Screening lutetium-doped crystals that contain oxygen for a target change in volume per atom

This brief records a search among 13 lutetium-doped crystals that contain oxygen for a change in volume per atom of 3.284 % (tolerance 0.200 %). Each candidate is calculated in turn with VASP 6.6.1 at the r2SCAN level.

Previous calculations give the following distances to the site's neighbours for the candidates.

| candidate | crystal structure | defect | mean distance to neighbours (Å) |
|---|---|---|---|
| SrTiO3 | I4/mcm | Lu-doped, cell of 40 atoms | 2.13 |
| BaO2 | I4/mmm | Lu-doped, cell of 24 atoms | 2.55 |
| MgO | rock salt | Lu-doped, cell of 54 atoms | 2.18 |
| NaScO2 | I4_1/amd | Lu-doped, cell of 32 atoms | 2.24 |
| LaCeO2 | R-3m | Lu-doped, cell of 28 atoms | 2.31 |
| SrSiO3 | cubic perovskite | Lu-doped, cell of 40 atoms | 2.53 |
| Zr3GeO8 | I-42m | Lu-doped, cell of 24 atoms | 2.17 |
| ZrO2 | P4_2/nmc | Lu-doped, cell of 24 atoms | 2.24 |
| YBiO4 | I4_1/amd | Lu-doped, cell of 24 atoms | 2.36 |
| Sc2Si2O7 | C2/m | Lu-doped, cell of 33 atoms | 2.24 |
| Ca2SiCO6 | R32 | Lu-doped, cell of 40 atoms | 2.25 |
| In2O3 | R-3c | Lu-doped, cell of 30 atoms | 2.23 |
| MgO2 | Pa-3 | Lu-doped, cell of 48 atoms | 2.20 |

Earlier results for lutetium-doped crystals that contain oxygen show that those with a larger distance to the site's neighbours mostly have a smaller change in volume per atom. This relation guides the choice of the next candidate.

Lu-doped SrSiO3 is calculated first. Its change in volume per atom is 1.419 %. The value lies below the target. Moving to a smaller distance to the site's neighbours, the next choice is Lu-doped LaCeO2 (distance to the site's neighbours: 2.31 Å), with the result -1.807 %. Against expectation, Lu-doped LaCeO2 gives a value further from the target. Distance to the site's neighbours evidently does not decide the outcome alone, and the search proceeds. Being too low, the last result points to a smaller distance to the site's neighbours. Lu-doped SrTiO3, with 2.13 Å, is calculated next and gives 3.224 %. This is the crystal that was sought, and the search ends here.